The biaxial strain in its plane is to be found at which Bi2TeSe2 (single layer) has a mean nearest-neighbour distance of 2.956 Å, within 0.001 Å. Calculations are done with PET-OMat-S in UPET. No settings other than -1.5, -0.75, 0, +0.75 and +1.5 % are available for runs.

The first run is made at 0 %. Result: 2.968 Å. So far the result is too high. It is known that stretching a crystal usually moves its atoms apart. The next setting was therefore -1.5 %, which gave 2.957 Å. With this, the target of 2.956 Å is matched within the tolerance. The search ends here.